The aim is to find the biaxial strain in the (100) plane at which the volume per atom of In3SbAsP (Imm2) equals 30.5 Å³ to within 0.1 Å³. I use AM05 calculations carried out with SIESTA. I could only run calculations at -0.75, 0, +0.75 and +1.5 %, so the answer is restricted to these settings.

At 0 %, the first calculation yields 29.9 Å³. At this point my result was too low. It is known that stretching a crystal usually gives it more volume, so the next setting I chose was +0.75 %, and it yielded 30.2 Å³. A straight line through the last two runs reaches the target at about +1.50 %. The nearest available setting is +1.5 %, which gives 30.5 Å³. The result agrees with 30.5 Å³ within the tolerance, which concluded the search. In total I made three runs.

The runs are summarized below in the order in which they were made.

| strain (%) | volume per atom (Å³) |
|---|---|
| 0 | 29.9 |
| 0.75 | 30.2 |
| 1.5 | 30.5 |